The question for Cd8Te6SeS (Pmm2) is which share of Cd replaced by Hg gives a density of 6.4 g/cm³ within 0.1 g/cm³. Runs with PBE in Quantum ESPRESSO 7.5 settle it. The available runs cover 0, 37.5, 50, 75 and 100 % and no other settings.

We start at 37.5 % and obtain 6.2 g/cm³. The first value is too low, and one point gives no direction. The run at 0 % returns 5.4 g/cm³. Drawing a straight line through the last two points gives about 47 %. The nearest setting we can use, 50 %, yields 6.4 g/cm³. This is within the tolerance, so the search stops here.